Selecting among crystals of the Cu3Au type by shear modulus

Which of 8 crystals of the Cu3Au type has a shear modulus of 57.3 GPa, within 2.0 GPa? The shear modulus is calculated with LDA in GPAW, one candidate at a time.

Earlier calculations give the volume per atom of each candidate:

```
candidate  volume per atom (Å³)
LuPd3                    15.743
InPt3                    15.522
TaRh3                    13.987
Ni3Sn                    11.990
Zn3Sn                    16.637
Al3Rh                    13.918
Ti3Hg                    16.427
NiW3                     14.044
```

Earlier results for crystals of the Cu3Au type show that those with a larger volume per atom mostly have a lower shear modulus. This guides the choice of the next candidate. The first candidate is NiW3, with a shear modulus of 92.6 GPa. Too high, so we move to a larger volume per atom. For InPt3, with 15.522 Å³, the result is 77.1 GPa. The value exceeds the target. A crystal with a larger volume per atom is next, Ti3Hg with 16.427 Å³, and it gives 56.2 GPa. That meets the tolerance. The search ends here after three runs.